A target minimum direct gap among crystals of space group I4/m

We're looking through 9 crystals of space group I4/m for a minimum direct gap of 2.75 eV, with a tolerance of 0.10 eV. The minimum direct gap of each candidate is calculated with optB88-vdW in VASP as we go. These calculations start from structures relaxed earlier with another method, namely PBEsol.

Already known for each candidate is its mean atomic mass, shown below.

\begin{tabular}{lr}
\hline
candidate & mean atomic mass (u) \\
\hline
B2Te5 & 94.2 \\
Sr2HfTiO6 & 49.8 \\
ZrSnPb2O6 & 72.0 \\
In2Te5 & 123.9 \\
Ga2Te5 & 111.1 \\
Ca2ZrSnO6 & 38.6 \\
Sr2ZrTiO6 & 41.0 \\
Sr2TiSnO6 & 43.8 \\
Sr2ZrSnO6 & 48.1 \\
\hline
\end{tabular}

Here is what guides the choice: among crystals of space group I4/m, a higher mean atomic mass mostly goes with a smaller minimum direct gap, going by earlier results. First up is Sr2ZrSnO6, at 4.23 eV. That is too high, so a crystal with a higher mean atomic mass comes next: ZrSnPb2O6, with a mean atomic mass of 72.0 u. It gives 2.52 eV. Below the target. Next is Sr2HfTiO6, whose mean atomic mass is lower at 49.8 u, giving 2.81 eV. Here we have it: this crystal is the one we wanted.